Task: find the biaxial strain in the (0001) plane at which the density of Ca2AsCl (P3m1) reaches 2.70 g/cm³, within 0.01 g/cm³. Each trial is a PET-MAD-S 1.6 calculation in UPET. Runs can only be set up at the following settings: -1.5, 0, +1.5 and +3 %.

A first calculation at 0 % yields 2.64 g/cm³. So far the result is too low, and it is known that stretching a crystal usually lowers its density. The search therefore continues with -1.5 % and obtains 2.70 g/cm³. With this, the result is within the tolerance and we stop after two runs.